# Finding the biaxial strain in the (001) plane at which SnO2 (rutile) reaches a wanted bulk modulus

This search targets a bulk modulus of 219.31 GPa (within 2.00 GPa) for SnO2 (rutile), varying the biaxial strain in the (001) plane. All runs use PBEsol in Quantum ESPRESSO. Runs can be performed at -3, -2, -1 and 0 %, but not at any intermediate setting.

We start at 0 %, which gives 192.19 GPa. A value that is too low at an end setting leaves only one direction open. Moving that way, we try -1 % next and find 205.67 GPa. By a linear estimate the target lies near -2.0 %. The nearest setting we can use is -2 %, which gives 218.64 GPa. The result falls within the tolerance, and no further runs are needed.

Here is the full list of runs, in the same order as they were made.

```
strain (%)	bulk modulus (GPa)
0	192.19
-1	205.67
-2	218.64
```